Task: among 11 crystals that contain aluminium, find one with a formation energy of -0.628 eV/atom, within 0.040 eV/atom. I compute one candidate at a time, using PET-MAD-S 1.6 in UPET 0.3.1.

I already have the mean atomic mass for each candidate. It is listed here:

| candidate | structure | mean atomic mass (u) |
|---|---|---|
| AlIn2As3 | I-4m2 | 80.2 |
| ZrAl3 | I4/mmm | 43.0 |
| YAl2InN4 | I-4 | 39.2 |
| Sc2AlGaSb4 | P4/mmm | 84.2 |
| YSc3AlN5 | Imm2 | 32.1 |
| Al3In3PN5 | P3m1 | 43.9 |
| Al2GaIn2As5 | R3m | 72.8 |
| Ta3AlC2 | P6_3/mmc | 99.0 |
| VAlN | P4/nmm | 30.6 |
| Al4Sb3As | R3m | 68.5 |
| AlGaIn2Sb4 | P3m1 | 101.7 |

For crystals that contain aluminium, I know from earlier results that the formation energy is mostly higher when the mean atomic mass is higher. I pick candidates accordingly.

I begin with Al2GaIn2As5 and get a formation energy of -0.460 eV/atom. Too high. Moving to a lower mean atomic mass, the next choice is Al4Sb3As (68.5 u), which yields -0.320 eV/atom. The result for Al4Sb3As moved away from the target, against the rule of thumb. So the mean atomic mass is not all that counts. I continue. Since the result is above the target, a crystal with a lower mean atomic mass is chosen next. This is Al3In3PN5, whose mean atomic mass is 43.9 u, and it gives -0.611 eV/atom. So this is the one, and I stop here.